Using GPAW with PBE, a series of runs for Si (diamond) was made to locate the biaxial strain in the (110) plane that gives a minimum optical phonon frequency of 511 cm⁻¹ to within 1 cm⁻¹. At -1.5, -0.75, +0.75 and +1.5 %, and at no other setting, runs could be performed.

At +1.5 %, the initial value is 487 cm⁻¹.

The first run was made at one end of the available range, and its result was too low. Only settings on one side of it therefore remain, and the next run uses +0.75 %, which gives 495 cm⁻¹.

Next, -0.75 % is chosen as the available setting nearest to -0.75 %, where a straight line through the last two results meets the target. It gives 507 cm⁻¹.

From a straight line through the two most recent results, the target should be met at roughly -1.25 %. At -1.5 %, the nearest available setting, the result is 511 cm⁻¹.

This lies within the tolerance, so the search ends here.

Listed in the following table, in the order in which they were carried out, are all runs described above.

<table>
<tr><th>strain (%)</th><th>min. optical phonon at Γ (cm⁻¹)</th></tr>
<tr><td>1.5</td><td>487</td></tr>
<tr><td>0.75</td><td>495</td></tr>
<tr><td>-0.75</td><td>507</td></tr>
<tr><td>-1.5</td><td>511</td></tr>
</table>